This section searches 12 crystals of space group I4/mmm for one with an effective hole mass of 0.61 mₑ within 0.04 mₑ. Each candidate's effective hole mass is calculated in turn with PBEsol, using VASP 6.6.1. Earlier calculations give the following values of band gap for the candidates.

| candidate | band gap (eV) |
|---|---|
| Li2Ag2I2O | 0.780 |
| Pb5Te4Se | 0.387 |
| Sr4As2O | 1.066 |
| Sr2SnO4 | 2.802 |
| Li2Ta2PbO7 | 2.201 |
| YAl2GaN4 | 1.702 |
| CaLi2Ta2O7 | 2.077 |
| Ag5BrCl4 | 0.415 |
| Sc2SeO2 | 1.140 |
| Sr2ZnP2 | 0.298 |
| Ag3Cl2F | 0.466 |
| Ag3IBr2 | 0.412 |

For crystals of space group I4/mmm, previous results indicate that the effective hole mass is mostly larger where the band gap is larger, and the search makes use of this.

Starting with Ag3IBr2 gives an effective hole mass of 0.38 mₑ. The value falls short of the target, so the next candidate should have a larger band gap. Li2Ag2I2O, at 0.780 eV, gives 0.63 mₑ. This meets the target of 0.61 mₑ to within tolerance, and the search among the crystals ends.